Crystals that contain boron and the search for a wanted formation energy

Which of 12 crystals that contain boron has a formation energy of -0.81 eV/atom, within 0.06 eV/atom? We calculate the formation energy with r2SCAN+D3(BJ) in VASP, one candidate at a time.

Previous calculations provide the volume per atom of all candidates, and the following table summarizes them.

| candidate | structure | volume per atom (Å³) |
|---|---|---|
| InB5P3N3 | P3m1 | 10.073 |
| ScB7N8 | Cm | 9.353 |
| AlB3As4 | C2/m | 15.652 |
| AlB7N8 | Imm2 | 9.651 |
| GaB5P2N4 | Amm2 | 12.133 |
| B6SbN5 | Amm2 | 10.599 |
| InB3N4 | C2/m | 10.449 |
| InB3N4 | Imm2 | 11.357 |
| AlBPN | P-6m2 | 15.525 |
| AlGa2BAs4 | Pmm2 | 24.080 |
| AlB7Sb8 | Pmm2 | 24.240 |
| GaB3N4 | C2/m | 9.960 |

Earlier results for crystals that contain boron show that those with a larger volume per atom mostly have a higher formation energy. This guides the choice of candidates.

We take B6SbN5 first and obtain a formation energy of -0.36 eV/atom. The value lies above the target. We therefore choose ScB7N8, with a smaller volume per atom of 9.353 Å³, and obtain -1.24 eV/atom. Drawing a straight line through the two latest results, we expect the target at a volume per atom of roughly 9.962 Å³. GaB3N4, with 9.960 Å³, lies nearest among the rest. It yields -0.82 eV/atom. The crystal therefore satisfies the condition, and the search stops here.